## A target formation energy among crystals of space group I4_1/amd

We want to find, among 13 crystals of space group I4_1/amd, a crystal whose formation energy is -1.40 eV/atom, allowing 0.10 eV/atom. The formation energy is calculated for one candidate after another with WC in SIESTA. Before choosing, we list the volume per atom of each candidate, which earlier calculations have already provided.

| candidate | volume per atom (Å³) |
|---|---|
| BaAg2O2 | 18.1 |
| HfCdN2 | 12.6 |
| SiO2 | 8.7 |
| TaO2 | 11.6 |
| In2AgGe2 | 22.8 |
| SrLi4N2 | 14.1 |
| BaLi2O2 | 15.8 |
| CaCrO4 | 13.6 |
| BaCu2O2 | 16.1 |
| TiO2 | 11.3 |
| LiIn2Ge2 | 23.1 |
| BaAu2O2 | 18.6 |
| TiAl2 | 15.7 |

Among crystals of space group I4_1/amd, a larger volume per atom has mostly gone with a higher formation energy in earlier results. We use this to decide which candidate to try.

Our first choice is TaO2. The result is -2.81 eV/atom. Since the value is too low, we pick a candidate with a larger volume per atom. That is BaCu2O2, at 16.1 Å³, which yields -1.41 eV/atom. With this crystal the target of -1.40 eV/atom is met, and the search ends after two runs.